Using MACE-MPA-0 in MACE 0.3.16, we will calculate the Debye temperature of 14 crystals of space group I-4m2 one by one until we find one at 552 K, allowing a deviation of 20 K.

The following table shows the mean atomic mass of each candidate, known in advance.

```
candidate,mean atomic mass (u)
LaFePtSi2,89.2
In3SbAs2,102.7
MgZn4S5,44.6
Si3GeC2,30.2
TaNbGa2O8,45.1
LaGdV2O8,43.8
TaNbB2O8,35.3
SmFeNiSn2,100.5
YTaSiGeO8,41.5
ZrNbGe2O8,38.1
TiMnN,38.9
TiNbSiGeO8,30.8
GaIn4As4P,86.0
TaNbAl2O8,38.0
```

What do earlier results for crystals of space group I-4m2 tell us? Mostly, a higher mean atomic mass goes together with a lower Debye temperature, and we will let this guide the choice.

To start, we calculate In3SbAs2 and obtain 197 K. That falls short, so the next candidate is TaNbGa2O8, with a lower mean atomic mass of 45.1 u. Its result is 496 K. Using a straight line through the two latest results, the estimate is a mean atomic mass of about 34.3 u. Of the candidates left, TaNbB2O8 (35.3 u) is closest, and its result is 728 K. From the last two results, a linear estimate points to a mean atomic mass of roughly 42.7 u. We try LaGdV2O8, whose mean atomic mass of 43.8 u is nearest, and obtain 382 K. A straight line through the last two results puts the target at a mean atomic mass of about 39.6 u. Among the crystals left, TiMnN comes nearest (38.9 u), and it gives 551 K. Here TiMnN reaches 551 K and meets the target. In total, five runs were needed.